**Selecting among crystals of space group Cmm2 that contain oxygen by volume per atom**

Which of 11 crystals of space group Cmm2 that contain oxygen has a volume per atom of 11.61 Å³, within 0.10 Å³? The volume per atom is calculated with PBE in the unnamed plane-wave code, one candidate at a time.

The candidates and their known mean atomic masses are:

```
candidate	mean atomic mass (u)
Cu2Ag2SO	65.15
HfTiW2O8	60.17
HfSiGeSnO8	43.83
HfTi2VO8	37.76
SiGeSn2O8	38.84
Ti2Sn3O10	40.79
ZrTi2Pb3O9	63.50
HfTi2WO8	48.84
HfTi2MoO8	41.51
Zr2SiGeO8	34.26
VIr2RuO8	55.37
```

Among crystals of space group Cmm2 that contain oxygen, a higher mean atomic mass has mostly gone with a larger volume per atom in earlier results. The search uses this to pick the next candidate. A first calculation for HfSiGeSnO8 yields 10.77 Å³. Too low, so the search moves to a higher mean atomic mass. HfTi2WO8, with 48.84 u, gives 11.48 Å³. With the value too low, the next candidate is VIr2RuO8, with a higher mean atomic mass (55.37 u). It yields 10.61 Å³. The result for VIr2RuO8 moved away from the target, against the rule of thumb. So the mean atomic mass is not all that counts, and the search goes on. Since the value is below the target, HfTiW2O8 is chosen for its higher mean atomic mass of 60.17 u. Its result is 11.64 Å³. The crystal matches the target of 11.61 Å³. The search ends after four runs.